We determine the isotropic strain for which the width of the top valence band of BAs (zinc blende) comes to 5.1 eV, within 0.1 eV, by a sequence of calculations with PBEsol in the unnamed code. At settings other than -0.5, 0, +1.5 and +3 %, no runs could be done.

The first run, at 0 %, gives 5.3 eV. This value is too high. Since a single run does not indicate in which direction to proceed, a second run is made at +3 %. It gives 4.8 eV. By a linear estimate based on the last two runs, the target lies at about +1.20 %. The next run is therefore at +1.5 %, with the result 5.0 eV. Since this value satisfies the tolerance, the search terminates after three runs.